Calculations with PBEsol+DMFT in w2dynamics are used to search 8 crystals of space group I4/mcm for one with a maximum instantaneous d-shell moment of 1.35 μB, within 0.02 μB. Only one candidate is calculated at a time. The geometries were taken from an earlier relaxation carried out with r2SCAN. The DMFT results are for the paramagnetic state at 600 K.

The following values of the maximum lasting d-shell moment are available from earlier calculations.

| candidate | max. lasting moment of a d shell (μB) |
|---|---|
| CoSn2 | 0.18 |
| Co2B | 0.46 |
| CoGe2 | 0.10 |
| Pd2B | 0.01 |
| VMo4Si2Ge | 0.19 |
| CoPb2 | 0.46 |
| Zr2Ni | 0.03 |
| Al5Ru | 0.06 |

For crystals of space group I4/mcm, earlier results indicate that the maximum instantaneous d-shell moment is mostly larger where the maximum lasting d-shell moment is larger. This trend is used in choosing the next candidate. The first candidate chosen is Zr2Ni. Its maximum instantaneous d-shell moment is calculated as 1.04 μB. This is too low, so a crystal with a larger maximum lasting d-shell moment is taken next: VMo4Si2Ge, whose maximum lasting d-shell moment is 0.19 μB. It gives 1.85 μB. If the last two results are joined by a straight line, the target corresponds to a maximum lasting d-shell moment of roughly 0.09 μB. Among those not yet calculated, CoGe2 (0.10 μB) is nearest, and the result is 1.38 μB. From a linear estimate based on the last two results, the target should be met at a maximum lasting d-shell moment near 0.09 μB. The closest candidate left is Al5Ru, with 0.06 μB, for which 1.35 μB is obtained. The search is concluded here, as this crystal gives the required value.